Question: which of 11 crystals that contain cobalt has a density of 9.268 g/cm³, within 0.200 g/cm³? The density is calculated with MACE-MPA-0 in MACE, one candidate at a time.

Known beforehand is the mean atomic mass of every candidate:

```
candidate      structure  mean atomic mass (u)
Co2PdPtSi2Ge2         Pm                  77.6
CoAuPtSn           F-43m                 142.4
Al4CoPtRh2        P4/mmm                  71.0
Co2RhRu             R-3m                  80.5
CoNi3Si8            Cmmm                  38.3
Mn2Co3Pd3          P-4m2                  75.7
Ti4CoNi2IrSi4         Pm                  56.0
Fe7CoNi5Pd          P4mm                  60.7
Co3Pd               Imm2                  70.8
Al8CoNi3            C2/m                  37.6
Al2CoNi2            Imm2                  46.1
```

Guide: among crystals that contain cobalt, earlier results link a higher mean atomic mass with a higher density in most cases.

The first candidate is Al2CoNi2. Its density comes out as 6.361 g/cm³.

Since the value is too low, the next candidate has a higher mean atomic mass: Co2PdPtSi2Ge2, with 77.6 u. Result: 9.146 g/cm³.

With this result the target 9.268 g/cm³ is met, and this crystal is the answer.